# Which of the crystals of space group Cmmm meets the volume per atom target

Among 12 crystals of space group Cmmm, one with a volume per atom of 17.3 Å³, within 0.5 Å³, is sought. Each candidate gets its own PBE calculation in VASP 6.6.1.

Candidates with their known mean atomic mass:

\begin{tabular}{lr}
\hline
candidate & mean atomic mass (u) \\
\hline
MnRhBi3 & 157 \\
In4Sb & 116 \\
Ta2PtS4 & 98 \\
TlPdN & 108 \\
Al3B2N & 19 \\
GaIr3 & 162 \\
TiMoSe4 & 77 \\
MoH3 & 25 \\
MgZr2N4 & 38 \\
Ta2SiO3 & 73 \\
ZrTi & 70 \\
LiAl4O & 22 \\
\hline
\end{tabular}

In crystals of space group Cmmm, mean atomic mass is a useful guide, since earlier results mostly pair a higher mean atomic mass with a larger volume per atom.

Starting with TlPdN: 18.8 Å³. The value lies above the target. A lower mean atomic mass is called for, and Ta2PtS4, at 98 u, gives 17.2 Å³. This is the crystal sought, and the search ends.